## How we set the density of SiGeSn2 (R3m) by changing the biaxial strain in the (0001) plane

We wanted to find the biaxial strain in the (0001) plane at which SiGeSn2 (R3m) had a density of 4.77 g/cm³, give or take 0.01 g/cm³. For that we ran PBE in VASP. Only the settings 0, +1.2, +2.4 and +3.6 % are admissible for the calculations.

We started at +3.6 % and got 4.60 g/cm³. At this point the value was too low. We knew that stretching a crystal usually lowers its density, so we moved to +2.4 %, which gave 4.68 g/cm³. We drew a straight line through the last two points, which hit the target near +1.1 %. We ran at +1.2 %, the closest setting we had, and got 4.77 g/cm³. This was close enough to 4.77 g/cm³, so no further runs were needed.

All of the runs from above are collected in the table below, first to last.

<table>
<tr><th>strain (%)</th><th>density (g/cm³)</th></tr>
<tr><td>3.6</td><td>4.60</td></tr>
<tr><td>2.4</td><td>4.68</td></tr>
<tr><td>1.2</td><td>4.77</td></tr>
</table>